Search over pressure for a target band gap in GaN (wurtzite)

This search looks for the pressure at which GaN (wurtzite) has a band gap of 2.173 eV, within 0.010 eV. Each run uses LDA in SIESTA. The input structures had been relaxed with PBEsol. Runs are available only at 0, 1.5, 3, 4.5 and 6 GPa.

The search starts at 0 GPa. The result is 2.032 eV. The starting setting was the most extreme one available. Its value fell short of the target. Settings on the far side do not exist, so the search moved the other way. With 1.5 GPa, the value is 2.086 eV.

A linear estimate from the last two runs puts the target near 3.9 GPa. The closest setting is 4.5 GPa, which gives 2.192 eV. The target lies between the results at 1.5 GPa and 4.5 GPa. The next run is at 3 GPa, between them. It gives 2.140 eV. The search ends without a match. The target of 2.173 eV falls between the results for 3 GPa and 4.5 GPa. These are adjacent settings. Neither is within the tolerance. 4.5 GPa comes closest, at 2.192 eV. Interpolating linearly gives about 4.0 GPa.

The following table gives every run from the text above. The rows follow the order of the runs.

```
pressure (GPa)  band gap (eV)
0                       2.032
1.5                     2.086
4.5                     2.192
3                       2.140
```